## Finding the thickness of a film with (111) faces that gives Al2Au (antifluorite) a chosen mean nearest-neighbour distance

For Al2Au (antifluorite), we search for the thickness of a film with (111) faces that brings the mean nearest-neighbour distance to 2.560 Å, accepting any result within 0.001 Å. All runs use LDA in GPAW 26.7.0. Runs are available at 3.5, 6.9, 10.4 and 13.9 Å and at no other settings.

We begin at 6.9 Å and obtain 2.553 Å. That is below the target. To learn which way to go we need a second point, and at 3.5 Å the result is 2.500 Å.

That moved away from the target. We therefore try 10.4 Å, on the opposite side, and get 2.557 Å. Since the last step helped but did not go far enough, we move on in the same direction to 13.9 Å. The result is 2.559 Å. With this result inside the tolerance, we stop after four runs.

Each of the runs above appears in the table below, in the order it was made.

| thickness (Å) | mean nearest-neighbour distance (Å) |
|---|---|
| 6.9 | 2.553 |
| 3.5 | 2.500 |
| 10.4 | 2.557 |
| 13.9 | 2.559 |